The problem is to find which of 11 crystals of three elements has a longitudinal speed of sound of 4.401 km/s, within 0.200 km/s. The longitudinal speed of sound is calculated with SevenNet-l3i5 in SevenNet, for one candidate at a time. The table below gives the mean atomic mass of every candidate, which is known beforehand.

```
candidate	structure	mean atomic mass (u)
ZrGe5N8	R-3m	40.5
Zn7Se5S2	R3m	65.5
La4B2O5	C2/m	59.8
Rb4MoS4	P-43m	62.9
Ru4SiGe3	R3	81.3
Mn2SiO4	spinel	28.9
B3SbO6	C2	25.0
La9Pd4Pt2	P1	137.7
W3SnC	Pm-3m	136.4
Si4PbC5	R3m	38.0
CoNi2Rh	C2/m	69.8
```

Among crystals of three elements, a higher mean atomic mass has mostly gone together with a lower longitudinal speed of sound in earlier results. We use this tendency to choose among the candidates.

Starting with Mn2SiO4, we obtain 7.265 km/s. The value lies above the target, which points to a crystal with a higher mean atomic mass. For CoNi2Rh, with 69.8 u, the result is 6.224 km/s. The result exceeds the target. We therefore turn to Ru4SiGe3, whose mean atomic mass is higher at 81.3 u, and obtain 4.712 km/s. Since the value is too high, the next candidate should have a higher mean atomic mass. We choose W3SnC (136.4 u), which gives 4.514 km/s. This crystal is therefore the one sought, and the search ends here.